## The volume per atom of crystals of three elements and a search for a target value

I have 10 crystals of three elements to choose from and want one with a volume per atom of 12.73 Å³, within 0.80 Å³. The volume per atom is calculated with HSEsol in VASP, candidate by candidate. The table below gives the mean atomic mass of each candidate, which is known in advance.

| candidate | structure | mean atomic mass (u) |
|---|---|---|
| CsNa2As | Heusler | 63.45 |
| Sn2PbTe3 | P-3m1 | 137.90 |
| TiNiGe | half-Heusler | 59.73 |
| Zn3HgSe4 | P-4m2 | 89.08 |
| AlGaO3 | R3c | 28.94 |
| MgCdTe2 | Pmc2_1 | 97.98 |
| Sn2PbS3 | P-3m1 | 90.13 |
| KMgF3 | cubic perovskite | 24.08 |
| LiGaS2 | I-42d | 35.20 |
| GaCuSe2 | I-42d | 72.80 |

Among crystals of three elements, a higher mean atomic mass mostly goes with a larger volume per atom, as earlier results show. This tells me which candidate to try.

First I calculate CsNa2As, which gives 27.81 Å³. To bring the value down, I go to a crystal with a lower mean atomic mass: KMgF3 (24.08 u). It gives 12.39 Å³. That matches the target of 12.73 Å³, and I stop after two runs.